This search looks for the share of Ir replaced by Ag that brings the density of Ir (fcc) to 19.312 g/cm³. A deviation of up to 0.600 g/cm³ is accepted. All runs use PBEsol in VASP 6.6.1. Calculations could be carried out at 0, 25, 50, 75 and 100 % and at no other settings.

Run one is at 75 %, with a result of 13.518 g/cm³.

The value falls short of the target. A second run at 25 % is needed to find the direction. It yields 19.436 g/cm³.

The tolerance is met, and the search stops after two runs.

An interpolation between the runs places an exact value of 19.312 g/cm³ near 26.0 %.